I wanted to find the biaxial strain in the (001) plane at which Zn2GaPN4 (I-4) has a density of 5.500 g/cm³, give or take 0.007 g/cm³, and used PET-MAD-S 1.6 in UPET to get there. Runs are only possible at 0, +1, +2 and +3 %, so I'll stick to those.

My first run was at +2 %, which gives 5.540 g/cm³. The current value is too high. I went to +3 % because stretching a crystal usually lowers its density, and that run returned 5.497 g/cm³. That falls inside the tolerance, and the search took two runs in total.